We searched for the strain along [001] under uniaxial stress that brings the volume per atom of ZrTi2MoSi4 (Pm) to 14.887 Å³ within 0.009 Å³, using PET-OMAD-S in UPET 0.3.1. We can run at -3, -2, -1 and 0 % and at no other setting.

A first calculation at -2 % yields 14.833 Å³. The value so far is too low. Since stretching a crystal usually gives it more volume, the next setting is -1 %, which gives 14.891 Å³. The result is within tolerance, which ends the search after two runs.